Using Quantum ESPRESSO 7.5 with PBE, we search for the biaxial strain in the (001) plane giving Ti2Ni2Si3Ge (Pm) a mean nearest-neighbour distance of 2.4403 Å, within 0.0010 Å. Runs can only be done at 0, +1, +2 and +3 %.

First, at 0 %: 2.4168 Å. Next comes +1 %, chosen because stretching a crystal usually moves its atoms apart and the value so far is too low. This run gives 2.4247 Å. Next, a linear estimate: about +3.0 %. The nearest available setting is +3 %, and it gives 2.4400 Å. That is close enough to the target of 2.4403 Å, and the search stops here.